I look among 11 crystals that contain aluminium for one with a minimum direct gap of 0.91 eV, to within 0.10 eV. Each candidate is calculated in turn with HSE06 in VASP 6.6.1. Structure relaxation was done earlier, with r2SCAN.

The mean atomic mass is already known for every candidate:

```
candidate,structure,mean atomic mass (u)
ScZn4AlO7,P6_3/mmc,34.3
AlAsS4,I-4,38.4
TaAlPb2O6,P4/mmm,71.8
AlGa2N3,R3,34.7
Al7Sb2As5,R3m,57.6
Al5SbAs3P,Cm,51.2
AlIn4As4P,Cm,81.7
AlB2As3,P3m1,45.6
SrAl2PbO6,I-42m,44.5
TaAlFe2,Heusler,79.9
Al2Ga3P5,Imm2,41.8
```

For crystals that contain aluminium, earlier results suggest that the minimum direct gap is mostly smaller where the mean atomic mass is higher. I pick candidates on that basis. I begin with Al5SbAs3P and get 1.85 eV. The result is too high. Next is TaAlPb2O6, with a mean atomic mass of 71.8 u, which is higher. It gives 2.50 eV. The result for TaAlPb2O6 moved away from the target, against the rule of thumb, so mean atomic mass is not all that counts. I carry on. Since the value is too high, I pick AlIn4As4P, whose mean atomic mass is higher at 81.7 u. Result: 0.96 eV. It matches 0.91 eV within the tolerance, so this is the crystal I wanted.